### Which of the crystals of two elements comes closest to the wanted Fermi velocity

Which of 11 crystals of two elements has a Fermi velocity of 2.01 ×10⁵ m/s, within 0.40 ×10⁵ m/s? To find out, we calculate the Fermi velocity for one candidate after another with PBE+D3(BJ) in GPAW.

For each candidate, the mean nearest-neighbour distance is known from earlier work, and the table below summarises it.

| candidate | structure | mean nearest-neighbour distance (Å) |
|---|---|---|
| CuO | wurtzite | 1.9220 |
| TiSe2 | CdI2 type | 2.5412 |
| GaN | WC type | 2.1723 |
| AuSe | rock salt | 2.7176 |
| SnP | rock salt | 2.7564 |
| InSb | P4/nmm | 3.0108 |
| AlSn | C2/m | 2.8107 |
| SnSb | rock salt | 3.0422 |
| MoN | WC type | 2.1689 |
| Al2Pb | I4/mmm | 2.9314 |
| MoAs2 | I4/mmm | 2.7351 |

To pick candidates, we rely on what earlier results for crystals of two elements show: those with a larger mean nearest-neighbour distance mostly also have a higher Fermi velocity. Starting with InSb, the Fermi velocity is 6.32 ×10⁵ m/s. Because the result is too high, we choose TiSe2 next, whose mean nearest-neighbour distance of 2.5412 Å is smaller. Its value is 4.18 ×10⁵ m/s. From a straight line through the previous two points, the target should correspond to a mean nearest-neighbour distance near 2.0650 Å. MoN, with 2.1689 Å, is the closest candidate left and comes out at 6.29 ×10⁵ m/s. The result for MoN moved away from the target, against the rule of thumb, so the mean nearest-neighbour distance is clearly not all that counts. The search continues. Because the result is too high, we choose CuO next, whose mean nearest-neighbour distance of 1.9220 Å is smaller. Its value is 2.21 ×10⁵ m/s. That matches the target of 2.01 ×10⁵ m/s closely enough, and this crystal is the one the search was after.